The aim is to identify which of 11 crystals of space group Pmn2_1 has a maximum zone-centre phonon frequency without LO shift of 279.6 cm⁻¹, within 20.0 cm⁻¹. The maximum zone-centre phonon frequency without LO shift is calculated for one candidate at a time with PET-OMAD-S in UPET. The mean atomic mass of each candidate is already known and is listed below.

| candidate | mean atomic mass (u) |
|---|---|
| Li3SbO4 | 26 |
| NbBiTe4 | 135 |
| WBiAs | 156 |
| Al2AsP | 40 |
| In2AsP | 84 |
| HfVB2 | 63 |
| LiCuCl2 | 35 |
| InHO2 | 37 |
| Ga2AsP | 61 |
| Al3AsP2 | 36 |
| InPt2P | 134 |

In earlier results for crystals of space group Pmn2_1, the mean atomic mass and the maximum zone-centre phonon frequency without LO shift mostly move in opposite directions: a higher mean atomic mass goes with a lower maximum zone-centre phonon frequency without LO shift. This trend is used in selecting the next candidate.

The search begins with InPt2P, giving 400.4 cm⁻¹.

As the last result is too high, WBiAs, with a higher mean atomic mass (156 u), was calculated next and gave 268.7 cm⁻¹.

With this result inside the tolerance, the search among the crystals was concluded after two runs.